Finding the share of Ge replaced by Si at which Ge3Sn3N8 (Imm2) has the wanted lattice parameter c

At which share of Ge replaced by Si does Ge3Sn3N8 (Imm2) reach a lattice parameter c of 8.438 Å, within 0.010 Å? We settle this with HSE06 calculations done in the unnamed code. The available settings are 0, 33.3, 66.7 and 100 %, and any answer must come from this list.

The search begins at 100 %, with a result of 8.357 Å. The first run already used the setting at the end of the range, and its value came out too low. Only settings on one side remain, so the next run used 66.7 %, which gave 8.442 Å. This result is inside the tolerance, so the search is complete. An interpolation between the runs puts the exact value of 8.438 Å at about 68.3 %.